Locating a desired change in volume per atom among point defects in crystals that contain arsenic

The question here is which of 11 point defects in crystals that contain arsenic has a change in volume per atom of 0.698 %, within 0.070 %. I calculated the change in volume per atom for one candidate at a time with PET-OMat-S+D3(BJ) in UPET 0.3.1. For each candidate, the distance to the site's neighbours was already available from earlier calculations. These values are as follows.

| candidate | crystal structure | defect | mean distance to neighbours (Å) |
|---|---|---|---|
| Al2InAs3 | P3m1 | Mg-doped, −1% biaxial strain in the (0001) plane, cell of 24 atoms | 2.543 |
| Ga5InAs6 | P3m1 | Ge-doped, cell of 48 atoms | 2.505 |
| Ga3InAs4 | Amm2 | Zn-doped, cell of 32 atoms | 2.420 |
| Al6SbAsP4 | Cm | Se-doped, cell of 36 atoms | 2.531 |
| SiPbAs2 | R3m | Al-doped, −1.5% biaxial strain in the (0001) plane, cell of 28 atoms | 2.498 |
| AsPO4 | Pnma | Ge-doped, cell of 48 atoms | 1.768 |
| AlInSbAs | P3m1 | 11.1% Te | 2.847 |
| AlGaIn2SbAs3 | Pm | Fe-doped, cell of 32 atoms | 2.428 |
| GaIn7As8 | Pm | 7.14% Sn | 2.653 |
| AlGa5As3P3 | Cm | Si-doped, cell of 36 atoms | 2.355 |
| Al2SbAs | Cm | 16.7% Ge | 2.654 |

Among point defects in crystals that contain arsenic, a larger distance to the site's neighbours has mostly gone with a larger change in volume per atom in earlier results. This guided the choice of candidates.

1. A first calculation for Ge-doped AsPO4 gave 0.092 %.
2. To bring the value up, I chose Si-doped AlGa5As3P3, whose distance to the site's neighbours is larger at 2.355 Å. Its result was −0.127 %.
3. With Si-doped AlGa5As3P3, the value moved away from the target instead of toward it, so the distance to the site's neighbours cannot be the only factor. As the result was below the target, the next candidate needed a larger distance to the site's neighbours. Mg-doped Al2InAs3, with 2.543 Å, gave 0.729 %.

This crystal is the one that was sought, and the search ended after three runs.